**Target mean nearest-neighbour distance for YAl2Si2 (P-3m1) and the pressure that gets there**

Runs with PBEsol in the unnamed code are used to pin down the pressure at which the mean nearest-neighbour distance of YAl2Si2 (P-3m1) equals 2.560 Å, to within 0.003 Å. For reference, the available settings are 0, 2, 4, 6 and 8 GPa, and no others.

The first run, at 0 GPa, gives 2.581 Å. Because pressure usually brings the atoms closer together, and the current value is too high, 2 GPa is the setting to try next. It gives 2.562 Å. With 2.562 Å at 2 GPa, the target of 2.560 Å is met, and the search ends after two runs.